To find which of 9 crystals of space group I-4 that contain oxygen reaches a Young's modulus of 114.29 GPa within 3.00 GPa, the candidates are calculated one after another with MACE at the MACE-MPA-0 level. The volume per atom of each candidate is known from earlier calculations and is listed in the following table.

```
candidate  volume per atom (Å³)
GaPO4                     16.02
HfZn4SiO8                 12.92
AgSnBO4                   13.91
ZrHfGe2O8                 10.71
AlPO4                     16.38
BPO4                      11.07
MgZn4O5                   12.36
AgSiBO4                   11.62
Cd4SiSnO8                 15.31
```

Earlier results for crystals of space group I-4 that contain oxygen show that those with a larger volume per atom mostly have a lower Young's modulus, and this trend guided the choice of candidates. The search starts with GaPO4, for which the calculation gives 48.21 GPa. As the result falls short of the target, the search turns to a crystal with a smaller volume per atom, namely AgSnBO4 (13.91 Å³), and obtains 53.48 GPa. Too low a result leads next to AgSiBO4, whose volume per atom of 11.62 Å³ is smaller, and the calculation gives 128.46 GPa. Drawing a straight line through the two most recent results places the target at a volume per atom of roughly 12.05 Å³, which leads to MgZn4O5 (12.36 Å³) and a result of 114.30 GPa. This crystal is therefore the one that was sought, and the search ended there.